## The density of Ba3SnO (Pm-3m) as a function of strain along [001] under uniaxial stress: locating a target value

At what strain along [001] under uniaxial stress does the density of Ba3SnO (Pm-3m) reach 5.635 g/cm³, to within 0.009 g/cm³? We answer this with WC calculations in SIESTA. Calculations are available only at -3, -1.5, 0, +1.5 and +3 %, so the answer has to be one of these settings.

The search opens with a run at 0 %, which gives 5.735 g/cm³.

With the value too high, the relevant fact is that stretching a crystal usually lowers its density. Accordingly the next run uses +1.5 %, giving 5.688 g/cm³.

From a straight line through the two latest points, the target should lie at roughly +3.2 %. A run at +3 %, the nearest setting to this, yields 5.641 g/cm³.

This is within the tolerance, so the search ends here.